For ScAl3B2N6 (P3m1), the density should reach 3.352 g/cm³, give or take 0.010 g/cm³. The setting varied is the pressure, and each run uses PBE in Quantum ESPRESSO. Runs are available only at the following settings: 0, 4, 8 and 16 GPa.

A first run at 0 GPa yields 3.287 g/cm³. Going to 4 GPa is the natural next step, because the value is too low and pressure raises the density. The run at 4 GPa gives 3.351 g/cm³. That falls within the tolerance, which completes the search in two runs.